For MgZnO2 (P3m1), a mean nearest-neighbour distance of 1.976 Å is wanted, within 0.001 Å. The biaxial strain in the (0001) plane that gives it is found from PET-MAD-S 1.6 calculations in UPET 0.3.1. Only the settings 0, +1, +2 and +3 % are available for runs.

The search is started at 0 %. The result is 1.969 Å. The present value is too low. The side to search is set by a known relation: stretching a crystal usually moves its atoms apart. Accordingly +1 % is used. It yields 1.976 Å. With this, the tolerance is met after two runs. No further runs are made.